This section describes a search for the pressure that brings the lattice parameter a of AlB3N4 (Imm2) to 2.6230 Å, within 0.0009 Å. All runs use r2SCAN+D3(BJ)-ATM in the unnamed plane-wave code. Calculations are available only at the following settings: 0, 2, 4 and 6 GPa.

At 0 GPa, the starting point, the calculation returns 2.6295 Å. With the value too high, the relation that pressure usually shortens the lattice parameters determines the side on which to continue. The run at 4 GPa returns 2.6164 Å. On a linear estimate from the last two runs, the target lies near 2.0 GPa. The closest setting available is 2 GPa, and the result there is 2.6226 Å. The deviation from 2.6230 Å is within the tolerance. The search is therefore complete after three runs.